The question addressed is at which biaxial strain in its plane the mean nearest-neighbour distance of HfSiTe (single layer) reaches 2.792 Å, within 0.002 Å. This is answered by r2SCAN calculations in VASP 6.6.1. Runs are possible at 0, +0.5, +1 and +2 % and at no other settings.

A first run was made at 0 %, giving 2.763 Å. It is known that stretching a crystal usually moves its atoms apart. As the current value is too low, +0.5 % is chosen for the next run, and a value of 2.770 Å is obtained. Drawing a straight line through the last two results gives about +2.07 % for the target. At +2 %, the nearest setting available, 2.793 Å was found. The tolerance is met, so the search is ended here.

The table below lists every run described above, in chronological order.

```json
[
  {"strain (%)": 0, "mean nearest-neighbour distance (Å)": 2.763},
  {"strain (%)": 0.5, "mean nearest-neighbour distance (Å)": 2.770},
  {"strain (%)": 2, "mean nearest-neighbour distance (Å)": 2.793}
]
```